## Finding the biaxial strain in the (001) plane that gives AgHgAsS3 (Cc) a target volume per atom

Using PBE in VASP, the biaxial strain in the (001) plane was adjusted from run to run to bring the volume per atom of AgHgAsS3 (Cc) to 23.52 Å³, within 0.03 Å³. The available settings are limited to -1, -0.5, 0, +0.5 and +1 %.

A first calculation at 0 % returns 23.65 Å³. The current value is too high, and stretching a crystal usually gives it more volume. The search therefore continued with −1 %, which produced 23.39 Å³. A straight line through the last two runs reaches the target at about −0.50 %. The nearest available setting is −0.5 %, which gives 23.52 Å³. The value is accepted, being within the tolerance, and the search ends.